# Finding the biaxial strain in the (001) plane at which ZrO2 (Pca2_1) reaches a target in-plane stress

At which biaxial strain in the (001) plane does the in-plane stress of ZrO2 (Pca2_1) reach 3.94 GPa, within 0.40 GPa? We answer this with PBEsol calculations in VASP. The settings you can choose from are -1, -0.5, +0.5 and +1 %, and nothing in between can be run.

The calculation at +0.5 % comes out at 2.17 GPa. The current value is too low. We know that more stretching needs more tensile stress. That points to +1 % as the next setting, and it gives 4.22 GPa. This lies within the tolerance of the target, so no further runs are needed.